At which biaxial strain in the (0001) plane does the density of Zn2Cd4Se3S3 (P3m1) reach 5.160 g/cm³, within 0.007 g/cm³? This was determined by PET-OMAD-S calculations in UPET. Only the following settings can be computed: -0.75, 0, +0.75 and +1.5 %.

The value obtained at +0.75 %, the starting point, is 5.117 g/cm³. The result up to this point is too low. Given that stretching a crystal usually lowers its density, the setting −0.75 % is taken next, and it gives 5.212 g/cm³. Fitting a straight line to the two most recent points suggests about +0.07 %. The closest setting that can be used is 0 %, where the result is 5.164 g/cm³. As this lies within the tolerance around the target value, 5.160 g/cm³, the search stops here after three runs.

The following table gives all runs described above, in the order in which they were made.

| strain (%) | density (g/cm³) |
|---|---|
| 0.75 | 5.117 |
| −0.75 | 5.212 |
| 0 | 5.164 |